PBEsol calculations in VASP locate the strain along [11-20] under uniaxial stress that gives MgCd3TeSe3 (P3m1) a volume per atom of 29.34 Å³, within 0.01 Å³. The setup permits calculations at 0, +0.5, +1 and +1.5 % and at no other settings.

Starting at +0.5 %, the result is 29.39 Å³. The current result is too high, and stretching a crystal usually gives it more volume. The search therefore tries 0 % next and obtains 29.35 Å³. That meets the target of 29.34 Å³ within the tolerance, and the search stops.